### A screen of crystals that contain magnesium for a chosen shear modulus

We screened 15 crystals that contain magnesium for a shear modulus of 31.1 GPa, within 3.0 GPa, by calculating one candidate at a time with MACE-MPA-0 in MACE. For each candidate, the mean nearest-neighbour distance had been obtained in earlier calculations. These values are shown below.

```
candidate    structure  mean nearest-neighbour distance (Å)
Mg3Zn2HgO6        P3m1                               2.0161
MgTaZnRe         F-43m                               2.7390
Mg4Se3S          Pm-3m                               2.7182
Mg4VN4           P-43m                               2.0465
MgZn3O4           P3m1                               1.9983
Mg6ZnCdO8         C2/m                               2.1324
MgHfO3            C2/m                               1.9822
MgRh2O4         spinel                               2.0434
MgSnSeC           Aem2                               2.2629
MgCu2SiSe3S         Cm                               2.3046
MgCdAg2        Heusler                               2.9054
Li2Mg3Au         P-3m1                               2.7960
Cs2Mg3SeN2      P6/mmm                               2.5713
Ba2Mg           I4/mcm                               3.8032
Mg2TiGeO6           R3                               1.9177
```

Candidates were chosen according to earlier findings for crystals that contain magnesium, in which a larger mean nearest-neighbour distance mostly accompanied a lower shear modulus.

The calculation for MgZn3O4, the first candidate, yielded 41.8 GPa. Since the value exceeded the target, the next candidate was chosen with a larger mean nearest-neighbour distance. The calculation for MgSnSeC (2.2629 Å) yielded 28.5 GPa. This crystal was accordingly the one sought, and no further candidates were examined after two runs.